Among 11 crystals of four elements, a crystal with a minimum direct gap of 3.326 eV ± 0.100 eV is sought. Candidates are calculated one after another using Quantum ESPRESSO at the LDA level. The table below lists the formation energy of the candidates, as determined in earlier calculations.

```
candidate   structure  formation energy (eV/atom)
TiZnMoO6           Cm                     −2.4759
Al2In3AsP4        R3m                     −0.3313
Sc2AlInN4        R-3m                     −1.4794
LaScAl2O6         R32                     −3.6078
AlGa2In3P6         Cm                     −0.3171
K2CdSe2O6        R-3m                     −1.5308
MgZnSeS          P3m1                     −1.0471
Al3SbAsP         Imm2                     −0.3623
Sr2TiSnO6        P4mm                     −3.0610
TaPb2BiO6       Fm-3m                     −1.8890
SrCaHf2O6      P4/mmm                     −3.6632
```

Among crystals of four elements, a higher formation energy has mostly been found together with a smaller minimum direct gap in earlier results, and the search is guided accordingly. The search begins with TaPb2BiO6, giving 0.728 eV. As the last result is too low, SrCaHf2O6, with a lower formation energy (−3.6632 eV/atom), was calculated next and gave 3.802 eV. A linear estimate from the last two points places the target near a formation energy of −3.3885 eV/atom. The closest remaining candidate is LaScAl2O6, at −3.6078 eV/atom, which yielded 3.850 eV. This step, with LaScAl2O6, went the wrong way despite the rule of thumb, and the formation energy alone clearly does not settle the matter. The search is continued. As the last result is too high, Sr2TiSnO6, with a higher formation energy (−3.0610 eV/atom), was calculated next and gave 3.295 eV. This is within the tolerance of the target, so this crystal is the one sought, and the search was ended after four runs.